Among 12 crystals that contain aluminium, which one reaches an elastic constant C11 of 184.3 GPa, within 7.0 GPa? We calculate the elastic constant C11 with MACE-MPA-0 in MACE, candidate by candidate.

The following table lists the formation energy of the candidates. All values come from earlier calculations.

| candidate | structure | formation energy (eV/atom) |
|---|---|---|
| LaLuAl2O6 | P4/mmm | −3.3734 |
| Al2NiCu | P4/mmm | −0.4311 |
| Al5NiCuPt2 | P3m1 | −0.5057 |
| ZrAlN | P31m | −0.8126 |
| Al2SeO2 | I4/mmm | −1.9396 |
| MgAl4CdO8 | F-43m | −2.8333 |
| Zr5Al2C3 | R-3m | −0.7352 |
| Al5Sb2As3 | R3m | −0.3249 |
| Ca2AlRuO6 | Fm-3m | −2.4192 |
| NdAl2BO6 | R32 | −2.6976 |
| AlIn6BN8 | P-42m | −0.1478 |
| AlGa3Sb3As | R3m | −0.1958 |

The trend holds within crystals that contain aluminium. Earlier results link a higher formation energy to a lower elastic constant C11 in most cases. So the formation energy guides the choice.

First candidate: LaLuAl2O6, with an elastic constant C11 of 329.8 GPa. The last result is too high. So the next candidate has a higher formation energy: ZrAlN, at −0.8126 eV/atom. It gives 254.9 GPa. Too high. The next choice is AlIn6BN8, whose formation energy is higher, at −0.1478 eV/atom. Its result is 176.8 GPa. The linear estimate from the last two results is a formation energy of about −0.2116 eV/atom. Among the remaining candidates, AlGa3Sb3As is nearest, with −0.1958 eV/atom. The result is 91.0 GPa. AlGa3Sb3As did not behave as the rule of thumb predicts. Its result is further from the target. The formation energy is only part of the picture. We are below the target. We pick a crystal with a lower formation energy. That is Zr5Al2C3, with −0.7352 eV/atom, and it gives 283.1 GPa. Linear estimate from the last two results: formation energy about −0.4578 eV/atom. Closest remaining candidate Al2NiCu (−0.4311 eV/atom) gives 182.0 GPa. This is the crystal we wanted. No further candidates are needed.